We seek, among 11 films with (11-20) faces that contain arsenic, one whose work function is 4.84 eV within 0.05 eV, calculating the work function of one candidate at a time with PBE in the unnamed code. Earlier calculations give the following values of mean nearest-neighbour distance for the candidates.

| candidate | crystal structure | film | mean nearest-neighbour distance (Å) |
|---|---|---|---|
| AlBAs2(11-20) | R3m | 5.6 Å | 2.163 |
| NiAs(11-20) | NiAs type | 9.1 Å | 2.361 |
| W3AsC2(11-20) | – | 9 Å, As at the surface | 2.133 |
| Mg2Sn2As3(11-20) | R3m | 6.1 Å | 2.672 |
| Bi2As(11-20) | – | 14 Å, As at the surface | 2.739 |
| Al2AsP(11-20) | R-3m | 9.1 Å | 2.493 |
| CoNiAs2(11-20) | P-3m1 | 7.2 Å | 2.323 |
| In4Sb2AsP(11-20) | – | 8 Å, As at the surface | 2.797 |
| TiMnSbAs(11-20) | P3m1 | 3.7 Å | 2.541 |
| SrPtAs(11-20) | P6_3/mmc | 10.7 Å | 2.685 |
| Ba2AuPtAs2(11-20) | P-6m2 | 4.5 Å | 2.699 |

Earlier results for films with (11-20) faces that contain arsenic show that those with a larger mean nearest-neighbour distance mostly have a smaller work function. This guides the choice among the candidates.

First, Al2AsP(11-20). Result: 4.73 eV. Too low, so a crystal with a smaller mean nearest-neighbour distance is next: NiAs(11-20), with mean nearest-neighbour distance 2.361 Å. It gives 4.85 eV. The result matches the target 4.84 eV, so this is the crystal looked for. The search stops after two runs.